## Electron affinity of NaCl (rock salt) as a function of thickness of a film with (110) faces

At which thickness of a film with (110) faces does the electron affinity of NaCl (rock salt) come to 1.633 eV, within a tolerance of 0.007 eV? This is established through calculations with HSEsol using VASP 6.6.1. Prior to these calculations, the structures were relaxed with PBEsol. Results can be obtained at 4, 9.9, 15.8 and 21.8 Å, and at no other settings.

At 21.8 Å, the first run produces a value of 1.573 eV. A result below the target at the outermost setting leaves only one direction open for the search. The calculation proceeds to 9.9 Å, which gives 1.633 eV. The result is therefore close enough to the target of 1.633 eV, and the search ends after two runs.